Task: among 9 crystals that contain germanium, find one whose volume per atom is 15.287 Å³, within 0.500 Å³. The volume per atom comes from MACE-MPA-0 calculations in MACE 0.3.16, done one at a time. The candidates and their known mean atomic masses are as follows.

| candidate | structure | mean atomic mass (u) |
|---|---|---|
| CoNi2AgGe4 | Pm | 71.8 |
| ZrPtGe2 | P4/nmm | 107.9 |
| Ba2GeTe2Se2 | P2_1/m | 108.6 |
| BaGeF6 | R-3m | 40.5 |
| VWGe4 | F222 | 87.6 |
| Si8GePb3 | Cm | 76.6 |
| Hf2TiGeO8 | Pmmm | 50.5 |
| GeSn3Se4 | P4/mmm | 93.1 |
| LiMgGa2Ge2 | P3m1 | 52.7 |

For crystals that contain germanium, earlier results show that the volume per atom is mostly larger where the mean atomic mass is higher. This helps in choosing which candidate to try.

1. The first calculation, for Si8GePb3, gives 25.046 Å³.
2. The result is above the target. A crystal with a lower mean atomic mass is next, BaGeF6 at 40.5 u, and it gives 14.650 Å³.
3. Joining the last two results by a straight line suggests a mean atomic mass of about 42.7 u. Hf2TiGeO8, at 50.5 u, is the nearest remaining candidate and gives 11.476 Å³.
4. The result for Hf2TiGeO8 moved away from the target, against the rule of thumb. So the mean atomic mass is not all that counts. The search goes on. Since the value is too low, CoNi2AgGe4 is chosen next for its higher mean atomic mass, 71.8 u. It gives 14.808 Å³.

That settles it: this is the crystal that was looked for.